We determine the strain along [0001] under uniaxial stress at which the volume per atom of CsGa7 (R-3m) reaches 24.17 Å³ to within 0.02 Å³, using PET-OMat-S calculations performed with UPET. Calculations could be carried out only at -1, 0, +1 and +2 %.

The first run, at 0 %, gives 23.99 Å³. The value obtained so far is too low. Since stretching a crystal usually gives it more volume, the next run used +1 %, which gave 24.16 Å³. With this result inside the tolerance, the search is complete after two runs in total.